# Search over biaxial strain in the (001) plane for a target minimum direct gap in AlGa2N3 (Cmc2_1)

Goal: a minimum direct gap of 2.689 eV (within 0.006 eV) for AlGa2N3 (Cmc2_1), reached by changing the biaxial strain in the (001) plane. Calculations were done with LDA in CP2K 2026.2. All calculations started from structures that had been relaxed with PBEsol. The possible settings were -2.4, -1.6, -0.8 and 0 %, and runs were restricted to these.

Starting at 0 %, we obtained 2.631 eV.

After the first run at the end of the range gave too low a value, the only settings left were on one side of it. We ran -1.6 % next. The result was 2.701 eV.

Since the target fell between the values at -1.6 % and 0 %, we tried -0.8 %, which lies between them, and got 2.671 eV.

Neither -1.6 % nor -0.8 % gave a result within the tolerance, although 2.689 eV lay between their results and no setting exists between them. The nearer one was -1.6 %, at 2.701 eV. Interpolating linearly gave roughly -1.28 % for the target.

The table below lists every run in the order it was carried out.

```
strain (%)  minimum direct gap (eV)
0                             2.631
-1.6                          2.701
-0.8                          2.671
```